I looked for the pressure at which AlTl3 (P-6m2) has a lattice parameter c of 10.82 Å, allowing 0.01 Å either way, using PBE in Quantum ESPRESSO 7.5. Please keep in mind that the runs are restricted to 0, 0.5, 1 and 2 GPa.

The starting point was 0 GPa, where the result was 11.01 Å. It is known that pressure usually shortens the lattice parameters. As the value was too high, the next run used 0.5 GPa, and the result was 10.96 Å. The last two runs, joined by a straight line, suggest about 1.90 GPa. At 2 GPa, the nearest setting available, the result was 10.82 Å. As this is within the tolerance, no further runs were needed. The search took three runs in total.